Tuning the lattice parameter c of GaInAs2 (Cm) by share of In replaced by Al

We search for the share of In replaced by Al at which the lattice parameter c of GaInAs2 (Cm) reaches 7.218 Å within 0.010 Å, computing each run with r2SCAN in VASP 6.6.1. Runs are possible only at 0, 33.3, 66.7 and 100 %, and the search therefore stays within this set.

The first run, at 33.3 %, gives 7.113 Å. The result falls short of the target. We test 100 % to learn which way the value moves and get 6.943 Å. Since the last step worsens the result, we cross to 0 % and find 7.215 Å. That meets the tolerance, so no further run is needed.